Screening point defects in crystals that contain zirconium by change in volume per atom

The aim is to find, among 12 point defects in crystals that contain zirconium, a crystal whose change in volume per atom comes to 0.27 % within 0.05 %. The change in volume per atom of one candidate at a time is calculated with EAM in LAMMPS.

Earlier calculations give the distance to the site's neighbours of each candidate, and these values are listed in the following table.

```
candidate,crystal structure,defect,mean distance to neighbours (Å)
ZrNi3,P6_3/mmc,"Cu-doped, cell of 24 atoms",2.6305
ZrCo2,cubic Laves,"Fe-doped, cell of 24 atoms",2.4441
ZrMo2,cubic Laves,"Ta-doped, cell of 24 atoms",3.1522
ZrCu4Ag,F-43m,"W-doped, cell of 24 atoms",2.8658
ZrNi2,cubic Laves,25% Fe,2.4281
Zr3Ag,P4/mmm,"Pd-doped, −1% biaxial strain in the (001) plane, cell of 32 atoms",3.1146
ZrCu5,F-43m,"Ti-doped, cell of 24 atoms",2.8309
ZrNi5,F-43m,"Co-doped, cell of 24 atoms",2.7799
ZrFe2,cubic Laves,"Co-doped, cell of 24 atoms",2.4452
ZrTi2,P-6m2,"Ta-doped, cell of 36 atoms",2.9613
ZrAl,WC type,"W-doped, cell of 36 atoms",3.0467
Zr2Ni,I4/mcm,"25% Cu, +1.2% biaxial strain in the (001) plane",2.7186
```

For point defects in crystals that contain zirconium, earlier results show that the distance to the site's neighbours and the change in volume per atom mostly move in opposite directions, with a larger distance to the site's neighbours usually meaning a smaller change in volume per atom. This pattern guided which candidates were tried. A first calculation, for Cu-doped ZrNi3, returns 0.40 %. That result is too high, so the next candidate is a crystal with a larger distance to the site's neighbours: Zr2Ni with 25% Cu, whose distance to the site's neighbours is 2.7186 Å. It gives 0.28 %. That result matches the target of 0.27 %, so this crystal is the one that was sought.